### Search over biaxial strain in the (0001) plane for a target mean nearest-neighbour distance in Si2GeSn (P-6m2)

We want to know the biaxial strain in the (0001) plane at which Si2GeSn (P-6m2) has a mean nearest-neighbour distance of 2.453 Å, to within 0.002 Å. The runs below were done with PBEsol in GPAW. Keep in mind that runs exist for -1.2, 0, +1.2 and +2.4 % only.

The first run, at -1.2 %, gives 2.443 Å.
Given that the value is too low and that stretching a crystal usually moves its atoms apart, the appropriate next setting is 0 %. It yields 2.454 Å.
This is within the tolerance, so the search stops here.